For HfWO5 (Pm), the strain along [100] under uniaxial stress giving a band gap of 0.645 eV within 0.020 eV is sought by calculation (PBE, GPAW 26.7.0). Only the following settings are open for runs: 0, +0.75, +1.5 and +2.25 %.

At 0 % the first run gives 0.521 eV. The starting setting was the end of the available range, and its value was too low. The search can move in one direction only. Next: +1.5 %, giving 0.768 eV. The last two runs, joined by a straight line, put the target near +0.75 %. At +0.75 %, the nearest setting, the result is 0.643 eV. That meets the target 0.645 eV within tolerance. Search stopped after three runs.

Runs, in chronological order:

```
strain (%)  band gap (eV)
0                   0.521
1.5                 0.768
0.75                0.643
```